The biaxial strain in the (110) plane at which the volume per atom of CdZnS2 (P-4m2) reaches 24.142 Å³, within 0.020 Å³, is sought. It is determined by calculations with RPBE in SIESTA 5.4.2. The available settings are restricted to -1, -0.5, 0, +0.5 and +1 %.

A first calculation is made at 0 %, with the result 24.191 Å³. A value that is too high has been obtained up to this point. Given that stretching a crystal usually gives it more volume, the next run is made at -1 %. The result is 24.005 Å³. The target lies between the results at -1 % and 0 %, so -0.5 % is tried next. It gives 24.099 Å³. A setting that meets the tolerance is not found. The target, 24.142 Å³, is bracketed by the results for the neighbouring settings -0.5 % and 0 %. The closer of these is -0.5 %, which gives 24.099 Å³. An estimate of about -0.27 % for the setting that would reach the target is obtained by linear interpolation.